The goal is to find, among 14 crystals of three elements, one with a longitudinal speed of sound of 5.393 km/s ± 0.200 km/s. Each candidate is calculated with PET-MAD-S 1.6 in UPET 0.3.1.

For each candidate, the mean nearest-neighbour distance is already known from previous calculations:

| candidate | mean nearest-neighbour distance (Å) |
|---|---|
| Nb2SeS (P-6m2) | 2.554 |
| AlB2N3 (I-4m2) | 1.645 |
| Li2AlRh (F-43m) | 2.580 |
| Ag3SbTe4 (C2/m) | 2.868 |
| Al4CuPt (P4/mmm) | 2.520 |
| Rh2IrSn (I4/mmm) | 2.763 |
| Hg3Te2Se (Imm2) | 2.743 |
| Si5Ge6C (P3m1) | 2.292 |
| Mg3SbAs (P2/c) | 2.708 |
| Al2AsP (P-4m2) | 2.404 |
| BaAl4Si3 (P4/mmm) | 2.666 |
| Si2GeSn2 (R3m) | 2.538 |
| TaMoC2 (C2/m) | 2.153 |
| TiAl6W (Cmmm) | 2.680 |

Previous results for crystals of three elements show mean nearest-neighbour distance and longitudinal speed of sound moving in opposite directions in most cases, with a larger mean nearest-neighbour distance usually paired with a lower longitudinal speed of sound. This guides the selection.

1. First, Ag3SbTe4 is calculated, giving a longitudinal speed of sound of 2.811 km/s.
2. Since the value is too low, we choose Nb2SeS, whose mean nearest-neighbour distance is smaller at 2.554 Å. The result is 5.923 km/s.
3. From a linear estimate, the target lies at a mean nearest-neighbour distance of about 2.607 Å. Among the candidates left, Li2AlRh is closest with 2.580 Å, giving 5.445 km/s.

With this result, the sought crystal is found and the search is complete.